Which of 11 crystals that contain selenium has an effective hole mass of 0.33 mₑ, within 0.01 mₑ? The effective hole mass is calculated for one candidate at a time, with HSE06 in VASP 6.6.1. The structures used here were obtained beforehand by relaxation with r2SCAN.

Listed below, for each candidate, is the minimum direct gap as obtained in earlier calculations.

```
candidate   structure  minimum direct gap (eV)
ZnPbSe2        Pmn2_1                     2.27
MgZn2SeS2        P3m1                     2.85
Pb8Te4SeS3       R-3m                     1.02
Al2CuAsSe2      I-4m2                     1.85
Cd6SeS5          P3m1                     1.74
Zn2BeSeS2        P3m1                     3.16
Cu2SiSe3           Cc                     1.43
Ge8Te4SeS3       R-3m                     0.50
Zn3Te2Se         Imm2                     2.05
SrCa2Se3        P-3m1                     3.91
AgSbSe           Pnma                     0.62
```

Earlier results for crystals that contain selenium show that those with a larger minimum direct gap mostly have a larger effective hole mass. This was used to guide the choice of candidates.

For the first candidate, Cd6SeS5, a value of 0.46 mₑ is found. With the result too high, Pb8Te4SeS3 is taken next, as its minimum direct gap of 1.02 eV is smaller. It gives 0.14 mₑ. A straight line through the last two results puts the target at a minimum direct gap of about 1.45 eV. Of the remaining candidates, Cu2SiSe3 comes closest with 1.43 eV, and it gives 0.33 mₑ. The target of 0.33 mₑ is matched within the tolerance by this crystal, and the search was closed after three runs.